The aim here is to find the share of Sn replaced by Pb that gives Si3Ge8Sn3 (Cm) a volume per atom of 26.8 Å³, within 0.1 Å³. I ran the calculations with PBE in SIESTA. The available settings are 0, 33.3, 66.7 and 100 %. No runs are possible between or beyond these values.

I began with a run at 100 % and got 27.1 Å³.
The first run, made at the limit of the available settings, produced a value that was too high. All remaining candidates therefore lay on one side of it, and of these I took 33.3 %, which gave 26.4 Å³.
A straight line through the last two runs reaches the target at about 71 %. The nearest setting available is 66.7 %, and it gave 26.8 Å³.
Since this lies within the tolerance, no further runs were needed. The search took three runs in total.